Si3Ge (Pmc2_1): solving for the shear strain between [001] and [100] that yields a given minimum direct gap

We want to find the shear strain between [001] and [100] at which Si3Ge (Pmc2_1) has a minimum direct gap of 0.831 eV, give or take 0.007 eV. The runs use MS2 in VASP. Calculations are possible at 0, +2.25, +4.5 and +6.75 %, and at no other settings.

We start at +4.5 % and get 0.757 eV. Too low so far. A second run at 0 % will show which direction to take, and it gives 0.827 eV. This meets the target within the tolerance. The search took two runs in total.